The aim is to find, among 10 films that contain thorium, a crystal with a density of states near the Fermi level of 1.15 states/eV per atom within 0.02 states/eV per atom. Candidates are calculated one after another with PBEsol in the unnamed plane-wave code.

For each candidate, the mean nearest-neighbour distance is already available from earlier calculations.

| candidate | crystal structure | film | mean nearest-neighbour distance (Å) |
|---|---|---|---|
| Th2Ga(101) | I4/mcm | 9.1 Å | 3.0161 |
| ThPb(11-20) | R-3m | 3.5 Å | 3.2309 |
| ThPd2Si2(100) | – | 10 Å, Pd at the surface | 2.5421 |
| ThSb(001) | – | 13 Å, Sb at the surface | 3.1201 |
| ThWB4(010) | Cmmm | 9.6 Å | 2.0294 |
| Th5In2Pb3(11-20) | – | 9 Å, In at the surface | 3.2792 |
| Th5Ni4Pd6Si10(100) | – | 10 Å, Ni at the surface | 2.4753 |
| ThN(001) | rock salt | 10.2 Å | 2.4206 |
| ThBiSe(001) | P4/nmm | 8.7 Å | 3.1131 |
| Th3In4Hg2(11-20) | – | 7 Å, In at the surface | 3.0158 |

Earlier results indicate that, for films that contain thorium, the density of states near the Fermi level is mostly higher where the mean nearest-neighbour distance is larger. The choice of candidates follows this pattern.

1. First in line is ThPb(11-20), with a calculated value of 0.88 states/eV per atom.
2. The value falls short of the target, so the next choice is Th5In2Pb3(11-20), whose mean nearest-neighbour distance is larger at 3.2792 Å. Its result is 1.13 states/eV per atom.

This crystal is the one that was looked for, and the search ends here.